**Strain along [100] under uniaxial stress required for a target minimum direct gap of Y2ZrCdO6 (P2_1/c)**

The strain along [100] under uniaxial stress is sought at which Y2ZrCdO6 (P2_1/c) has a minimum direct gap of 1.91 eV within 0.01 eV. Each run is an LDA calculation in SIESTA 5.4.2. Before these calculations, each structure was relaxed with PBE. The accessible settings are limited to -3, -1.5, 0, +1.5 and +3 %.

Starting at 0 % gives 1.95 eV.
Since the result is too high and the direction is not yet known, a second run at +1.5 % follows, giving 1.88 eV.
The search ends without a match. Settings 0 % and +1.5 % are neighbours whose results bracket 1.91 eV, yet both fall outside the tolerance. Closest is +1.5 %, at 1.88 eV, and a straight line between the two results meets the target near +0.9 %.